**How the biaxial strain in the (0001) plane sets the mean nearest-neighbour distance of SiPbC2 (P3m1)**

Using GPAW with PBE, we search for the biaxial strain in the (0001) plane at which the mean nearest-neighbour distance of SiPbC2 (P3m1) equals 1.972 Å to within 0.001 Å. Only the following settings can be computed: -3, -2, -1 and 0 %.

Our starting point is 0 %. There the result is 1.988 Å.

We know that stretching a crystal usually moves its atoms apart. With the current value too high, this points to -2 % as the next setting, and the run there gives 1.972 Å.

That lies close enough to the target of 1.972 Å, and the search is complete after two runs.